The biaxial strain in the (11-20) plane at which YScIn2N4 (P3m1) attains an in-plane stress of -2.44 GPa, within 0.30 GPa, is sought through calculations with PBEsol in Quantum ESPRESSO 7.5. Results are available solely for -3, -1.5, +1.5 and +3 %.

Run one, at +3 %, gives 4.86 GPa. It is known that more stretching needs more tensile stress. As the value obtained so far is too high, +1.5 % is chosen next and yields 2.28 GPa. A linear estimate places the target at about -1.2 %. The run at the nearest setting, -1.5 %, yields -1.86 GPa. A further step, to -3 %, yields -3.23 GPa. The target of -2.44 GPa lies between the results for the adjacent settings -3 % and -1.5 %, neither of which is within the tolerance. The search therefore ends without a match. The nearest result, -1.86 GPa, belongs to -1.5 %, and linear interpolation places the target at about -2.1 %.

The runs described above are listed below in the order performed.

```
strain (%),in-plane stress (GPa)
3,4.86
1.5,2.28
-1.5,-1.86
-3,-3.23
```